For Si3CO8 (C2/m), we search for the pressure that gives a volume per atom of 7.623 Å³ within 0.030 Å³, calculating each setting with PBE in Quantum ESPRESSO. Keep in mind that calculations are available only at 0, 4, 8 and 12 GPa, so the answer has to be one of these settings.

A first run at 12 GPa gives 7.453 Å³. So far the result is too low. Recall that pressure lowers the volume per atom. Following that, we try 4 GPa next and obtain 7.791 Å³. A straight line through the last two runs reaches the target at about 8.0 GPa. The nearest available setting is 8 GPa, which gives 7.612 Å³. That is within the tolerance, which ends the search after three runs.